The electron affinity of InN (wurtzite) should come to 4.978 eV, within 0.020 eV. The question is which thickness of a film with (10-10) faces achieves this. Runs with optB88-vdW in SIESTA 5.4.2 are used to find out. Before these calculations, the structures had been relaxed with PBE. Only 6.2, 9.3, 12.4 and 15.5 Å can be used. Other settings are not available for runs.

A first calculation at 15.5 Å gives 5.063 eV. No setting lies past the one used first. That first value was too high. The search can therefore move in one direction only. It moves to 12.4 Å, which gives 4.985 eV. This lies within the tolerance. The search took two runs.